To find which of 14 crystals that contain nitrogen reaches a static permittivity of 6.80 within 1.00, the candidates are calculated one after another with Quantum ESPRESSO 7.5 at the PBEsol level.

Previous calculations have established the band gap for each candidate, and the table that follows gathers these results.

<table>
<tr><th>candidate</th><th>structure</th><th>band gap (eV)</th></tr>
<tr><td>LiNO2</td><td>Imm2</td><td>2.047</td></tr>
<tr><td>BC2N</td><td>P222_1</td><td>2.001</td></tr>
<tr><td>Y2InN3</td><td>P-3m1</td><td>1.239</td></tr>
<tr><td>NaNO2</td><td>Imm2</td><td>2.386</td></tr>
<tr><td>Sc2AlInN4</td><td>P-4m2</td><td>1.769</td></tr>
<tr><td>Li2ZrN2</td><td>P-3m1</td><td>1.697</td></tr>
<tr><td>WN2</td><td>P6_3/mmc</td><td>1.270</td></tr>
<tr><td>ScAl2B3N6</td><td>P31m</td><td>3.479</td></tr>
<tr><td>LiSi2N3</td><td>Cmc2_1</td><td>5.005</td></tr>
<tr><td>CsN3</td><td>P4/mmm</td><td>3.836</td></tr>
<tr><td>ScAl3N4</td><td>P3m1</td><td>3.014</td></tr>
<tr><td>Sc3AlN4</td><td>P-43m</td><td>2.481</td></tr>
<tr><td>ScAlN2</td><td>P-4m2</td><td>2.077</td></tr>
<tr><td>GaAl3N4</td><td>P-4m2</td><td>3.139</td></tr>
</table>

Earlier results for crystals that contain nitrogen point to a common trend: where the band gap is larger, the static permittivity is mostly lower. This relation guided the choice of candidates.

The first candidate is WN2, whose static permittivity comes out as 13.90. Because the last value is too high, BC2N is chosen next for its larger band gap of 2.001 eV, yielding 6.67. The crystal thus satisfies the requirement, and the search concluded after two runs.